### The biaxial strain in the (001) plane at which YNbSi2O8 (I-4) attains a specified volume per atom

The aim is to find the biaxial strain in the (001) plane at which YNbSi2O8 (I-4) attains a volume per atom of 10.025 Å³ (tolerance 0.020 Å³). Calculations with SevenNet-l3i5 in SevenNet 0.13.0 are used to answer this. The admissible settings are limited to -3.6, -2.4, -1.2 and 0 %.

The search begins at −3.6 %, which gives 9.908 Å³. At this stage the result is too low. It is known that stretching a crystal usually gives it more volume. The search therefore moves to −2.4 %, where the value is 10.034 Å³. With 10.034 Å³ at −2.4 %, the requirement is satisfied. In all, two runs were made. By interpolation, a value of precisely 10.025 Å³ corresponds to roughly −2.49 %.